I look among 9 crystals of space group Amm2 for one with a band gap of 0.44 eV, within 0.03 eV. Each candidate is calculated separately with rev-vdW-DF2 in Quantum ESPRESSO 7.5.

For each candidate, the formation energy is known from earlier work, and I collect the values in the following table.

```json
[
  {"candidate": "WMoSe4", "formation energy (eV/atom)": -0.642},
  {"candidate": "SnPbTeS", "formation energy (eV/atom)": -0.369},
  {"candidate": "MgPb5Se2S4", "formation energy (eV/atom)": -0.652},
  {"candidate": "InB2N3", "formation energy (eV/atom)": -0.396},
  {"candidate": "Au2ICl", "formation energy (eV/atom)": -0.008},
  {"candidate": "CdPbS2", "formation energy (eV/atom)": -0.500},
  {"candidate": "B2PN", "formation energy (eV/atom)": -0.285},
  {"candidate": "InB5As6", "formation energy (eV/atom)": 0.594},
  {"candidate": "Al2B4PN5", "formation energy (eV/atom)": -0.598}
]
```

Earlier results for crystals of space group Amm2 show that those with a higher formation energy mostly have a smaller band gap. I use this to choose the next candidate.

1. My first calculation is for MgPb5Se2S4, which gives 0.70 eV.
2. This is too high, so I take a crystal with a higher formation energy next: SnPbTeS, whose formation energy is −0.369 eV/atom. It gives 0.44 eV.

This is the crystal I was after, which ends the search.